## Finding the shear strain between [110] and [001] that gives AlSb (zinc blende) a set band gap

Task: find the shear strain between [110] and [001] at which the band gap of AlSb (zinc blende) reaches 1.544 eV within 0.008 eV, using EV93 calculations in VASP 6.6.1. Structures: relaxed with HSE06 before these calculations. Only the settings 0, +0.75, +1.5 and +2.25 % are available for runs.

The first run, at 0 %, gives 1.561 eV.

Since the first run, at an end setting, already gave a value that is too high, only one side is left. Next: +0.75 %, giving 1.520 eV.

The search ends without a match. The results for 0 % and +0.75 % enclose 1.544 eV, yet both miss the tolerance, 0 % being closer with 1.561 eV. A straight line gives about +0.31 %.